# Finding the biaxial strain in the (001) plane that gives NbWSi2Ge2 (C2/m) a target density

We want to find the biaxial strain in the (001) plane at which NbWSi2Ge2 (C2/m) has a density of 9.23 g/cm³, give or take 0.02 g/cm³. The runs use PBEsol in VASP. The settings available for a run are -1.6, -0.8, 0, +0.8 and +1.6 %, and nothing in between.

We start at 0 % and get 9.04 g/cm³. The result so far is too low. Since stretching a crystal usually lowers its density, the next run moves to -0.8 %, which gives 9.14 g/cm³. A straight line through the last two runs reaches the target at about -1.52 %. The nearest available setting is -1.6 %, which gives 9.23 g/cm³. The result falls within the tolerance, which completes the search.